The aim is to find the share of Sn replaced by Hf at which SnSe2 (CdI2 type) has an elastic constant C13 of 17.67 GPa, within 0.20 GPa. Each run is a PBE+D3(BJ) calculation in the unnamed code. The choice of setting is restricted to 0, 25, 75 and 100 %.

Starting at 75 % gives 15.75 GPa. Since one run cannot show the direction, and the value is below the target, the next run is at 100 %. It yields 8.59 GPa.

Since the last step increased the distance to the target, the search turns to 0 %. The result is 17.79 GPa. This matches the target within tolerance. Three runs in total. Exactly 17.67 GPa corresponds to roughly 4.4 %, interpolated between the runs.